The question here is which of 11 crystals that contain gold has a maximum zone-centre phonon frequency without LO shift of 252.97 cm⁻¹, within 8.00 cm⁻¹. The maximum zone-centre phonon frequency without LO shift is calculated one candidate at a time with PBE in SIESTA. The table below lists the mean nearest-neighbour distance of each candidate, taken from earlier calculations.

| candidate | mean nearest-neighbour distance (Å) |
|---|---|
| AuPd (CsCl type) | 2.786 |
| InNiAu2 (Pmmm) | 2.873 |
| ZnAlAu (half-Heusler) | 2.632 |
| LuYAu2Bi4 (P4mm) | 3.141 |
| Cu2Au (cubic Laves) | 2.593 |
| Li3AuI4 (I4/mmm) | 3.016 |
| Al2Au (antifluorite) | 2.638 |
| Au2PdPbO4 (I-4m2) | 2.222 |
| HfAu2 (I4/mmm) | 2.914 |
| La2ZnAu (P4/mmm) | 3.251 |
| NaAu2 (cubic Laves) | 2.974 |

Earlier results for crystals that contain gold show that those with a larger mean nearest-neighbour distance mostly have a lower value of the maximum zone-centre phonon frequency without LO shift. This was used to guide the choice of candidates. The first calculation is for Au2PdPbO4 and gives 447.77 cm⁻¹. Since the result is above the target, a crystal with a larger mean nearest-neighbour distance is chosen next. This is AuPd, whose mean nearest-neighbour distance is 2.786 Å, and it gives 156.77 cm⁻¹. A straight line through the two latest results points to a mean nearest-neighbour distance near 2.600 Å. The remaining candidate closest to this is Cu2Au (2.593 Å). The calculation yields 336.10 cm⁻¹. A linear estimate points to a mean nearest-neighbour distance of about 2.682 Å. Among the remaining crystals, Al2Au is closest (2.638 Å). For it, 252.54 cm⁻¹ is found. This matches the target of 252.97 cm⁻¹ within the tolerance, so the search among the crystals ends here.